A search through crystals that contain magnesium for a wanted value of formation energy

The task is to find, among 13 crystals that contain magnesium, one whose formation energy is -1.5807 eV/atom to within 0.0600 eV/atom. Each candidate is calculated in turn with PBE+D4 in CP2K 2026.2.

To guide the search, we use the mean atomic mass of each candidate, which is already available:

```
candidate    structure  mean atomic mass (u)
MgHgS2           P-4m2                  72.3
Mg2PCl           P-6m2                  28.8
MgZnH4O4          P2/m                  15.8
MgSiN2             R3m                  20.1
MgZn2O3          I-4m2                  33.8
MgZnO2             R3m                  30.4
Mg3ZnS4          P-6m2                  33.3
MgZn2CdO4         Amm2                  41.4
MgZn2Se3         I-4m2                  65.3
Mg4ZnCd3Te8        R3m                  95.0
Mg4AgAu3         Im-3m                  99.5
MgO           P6_3/mmc                  20.2
MgZnSe2            R3m                  61.9
```

Among crystals that contain magnesium, a higher mean atomic mass mostly goes with a higher formation energy, according to earlier results. This helps us choose the next candidate. A calculation for Mg4AgAu3 comes first and yields -0.4384 eV/atom. This is too high, so we turn to a crystal with a lower mean atomic mass: MgZn2CdO4, with 41.4 u. It gives -1.5897 eV/atom. The answer is MgZn2CdO4, at -1.5897 eV/atom, found after two runs.